Finding the pressure that gives TiCoSb (half-Heusler) a set maximum zone-centre phonon frequency without LO shift

At which pressure does TiCoSb (half-Heusler) reach a maximum zone-centre phonon frequency without LO shift of 261.66 cm⁻¹, within 0.90 cm⁻¹? r2SCAN calculations in VASP 6.6.1 answer this. The search is restricted to the settings 0, 2, 4 and 6 GPa.

A first run at 6 GPa yields 279.43 cm⁻¹. Since the first run, at an end setting, already gave a value that is too high, only one side is left. Next: 2 GPa, giving 267.62 cm⁻¹. A linear estimate puts the target at about 0.0 GPa, so 0 GPa is next and gives 261.25 cm⁻¹. This is within the tolerance of the target, so the search ends.